Among 11 crystals that contain potassium, one with a formation energy of -3.027 eV/atom is wanted, to within 0.090 eV/atom. The formation energy is obtained for each candidate in turn with PBEsol, using VASP 6.6.1. Previous calculations give the mean nearest-neighbour distance for each of the candidates. These values are set out in the table that follows.

| candidate | mean nearest-neighbour distance (Å) |
|---|---|
| KLiTa2S6 (R3) | 2.43 |
| KMg9Co2 (P6/mmm) | 2.75 |
| KSr2AsI2 (P-6m2) | 3.28 |
| KScTi2O6 (Amm2) | 1.96 |
| KNaTa2S6 (P4/mmm) | 2.59 |
| CsK3F4 (Pm-3m) | 2.77 |
| KLaC2O6 (Pmn2_1) | 1.55 |
| KFeF3 (cubic perovskite) | 2.21 |
| KHgSe (C2/m) | 2.93 |
| KLi3PbO4 (P-1) | 2.04 |
| KLaHf2O6 (P4/mmm) | 2.20 |

In earlier results for crystals that contain potassium, a higher formation energy was mostly found where the mean nearest-neighbour distance was larger. This relation, limited to crystals that contain potassium, is used to select candidates. The first candidate is KFeF3, with a formation energy of -2.282 eV/atom. This is too high, so the next candidate has a smaller mean nearest-neighbour distance: KScTi2O6, with 1.96 Å. It gives -3.003 eV/atom. The search therefore ends here, after two runs, with this crystal as the answer.